A crystal with the chosen electron affinity among single layers

Goal: an electron affinity of 4.513 eV, within 0.070 eV, among 16 single layers. The electron affinity comes from rev-vdW-DF2 calculations in VASP, one candidate at a time. The crystal structures had been relaxed with PBEsol before these calculations.

The band gap of each candidate is known from earlier calculations and is listed below.

| candidate | band gap (eV) |
|---|---|
| Zr2TiS6 | 0.559 |
| GeP | 1.655 |
| NbReMo2S8 | 1.192 |
| ZnTe | 0.819 |
| NbReWMoS8 | 1.187 |
| GeSb2Te2Se2 | 0.230 |
| NbReW2S8 | 1.129 |
| ScSb2Se4Br | 0.835 |
| Sb2As2Te5S | 0.398 |
| CrPS4 | 0.634 |
| SiP | 1.888 |
| CrSBr | 0.463 |
| ZrTiSnS6 | 0.741 |
| WMoTe4 | 1.185 |
| TiSn2S6 | 0.552 |
| PbP | 0.574 |

Among single layers, the band gap and the electron affinity have mostly moved in opposite directions in earlier results: where the band gap is larger, the electron affinity is usually smaller. The search uses this as a guide.

Starting with SiP, the electron affinity is 4.067 eV. The result is below the target. I turn to a crystal with a smaller band gap, GeP (1.655 eV), which gives 4.130 eV. A linear estimate from the last two results gives a band gap of about 0.239 eV. The closest remaining candidate is GeSb2Te2Se2 (0.230 eV). Its result is 4.817 eV. The last two results, on a straight line, call for a band gap near 0.861 eV. ScSb2Se4Br comes closest with 0.835 eV and gives 4.533 eV. That matches the target of 4.513 eV, and the search stops after four runs.